On the biaxial strain in the (001) plane required for a prescribed in-plane stress of NbSbO4 (Pna2_1)

For NbSbO4 (Pna2_1), the biaxial strain in the (001) plane is sought at which the in-plane stress comes to -1.31 GPa, with a tolerance of 0.20 GPa. The runs are PBEsol calculations performed in the unnamed code. The available runs are restricted to -1, -0.5, +0.5 and +1 %, and no intermediate settings can be computed.

Starting at -0.5 %, the calculation returns -0.80 GPa.

The current value is too high. It is known that more stretching needs more tensile stress. The search therefore moves to -1 %, which yields -1.66 GPa.

Between -1 % and -0.5 %, two neighbouring settings, the result passes through the target value of -1.31 GPa, yet neither setting gives a result within the tolerance. -1 % is the closer of the two, with -1.66 GPa. By linear interpolation, the target would be reached at about -0.80 %.